Using PET-OMat-S in UPET, we searched for the biaxial strain in the (001) plane at which the in-plane stress of SnPb4Te3S2 (C2/m) came to -0.86 GPa, within 0.08 GPa. For this question, the available settings were -1, -0.5, +0.5 and +1 %, and each run used one of these values.

The first setting tried was -0.5 %, and the result was -0.42 GPa. At this point the value was too high. From physics, more stretching needs more tensile stress. Following this, -1 % was run next and gave -0.84 GPa. This was within the tolerance of the target, so the search ended.